We searched for the biaxial strain in the (001) plane that brought the in-plane stress of HfTi2O5 (Cm) to 2.93 GPa, to within 0.30 GPa, using MACE-MPA-0 calculations in MACE 0.3.16. Only a fixed set of settings was available for the simulations: -2.4, -1.2, +1.2 and +2.4 %.

The first run, at +1.2 %, gave 1.79 GPa. With the current value too low, the search drew on a basic fact: more stretching needs more tensile stress. Following it, the next run was made at +2.4 % and gave 3.02 GPa. That was close enough to 2.93 GPa, and the search ended after two runs. Interpolating between the runs, exactly 2.93 GPa would have been reached at about +2.31 %.